For YScB2O6 (R-3), the biaxial strain in the (0001) plane giving a minimum direct gap of 5.039 eV, to within 0.010 eV, was sought through a series of calculations with r2SCAN in VASP 6.6.1. Calculations could be carried out only at 0, +1, +2 and +3 %.

The run at 0 % came first and gave 5.168 eV. The value from the first run was too high, and that run had already used a setting at the limit of the range. This left settings on one side only. The run with +1 % gave 5.108 eV. A linear estimate from the last two runs gave about +2.1 %, and the calculation was therefore made at +2 %, the nearest setting, yielding 5.036 eV. With this value inside the tolerance, the search was complete after three runs.

The runs were entered in the following table in the order in which they were performed.

```json
[
  {"strain (%)": 0, "minimum direct gap (eV)": 5.168},
  {"strain (%)": 1, "minimum direct gap (eV)": 5.108},
  {"strain (%)": 2, "minimum direct gap (eV)": 5.036}
]
```